A search among crystals of space group I4_1md that contain oxygen for a given minimum optical phonon frequency

Which of 10 crystals of space group I4_1md that contain oxygen has a minimum optical phonon frequency of 26.0 cm⁻¹, within 4.0 cm⁻¹? The minimum optical phonon frequency is calculated for one candidate at a time with MACE-MPA-0 in MACE 0.3.16.

Earlier calculations provide the volume per atom of every candidate. The table shows them.

\begin{tabular}{lr}
\hline
candidate & volume per atom (Å³) \\
\hline
VSiO4 & 9.1 \\
HfGeO4 & 11.2 \\
ScTaO4 & 12.2 \\
NiAsO4 & 9.7 \\
NbSiO4 & 10.2 \\
Ba2O3 & 19.6 \\
GePbO4 & 12.3 \\
HfVO4 & 11.6 \\
TiRuO4 & 10.8 \\
HfSnO4 & 12.7 \\
\hline
\end{tabular}

The candidates are crystals of space group I4_1md that contain oxygen. In earlier results for such crystals, a larger volume per atom mostly went with a lower minimum optical phonon frequency. This rule guides the search.

The first calculation, for HfSnO4, gives 84.9 cm⁻¹. Since this exceeds the target, the search moves to a larger volume per atom. Ba2O3 has 19.6 Å³ and gives 26.0 cm⁻¹. This crystal is the one sought. No further candidates need checking.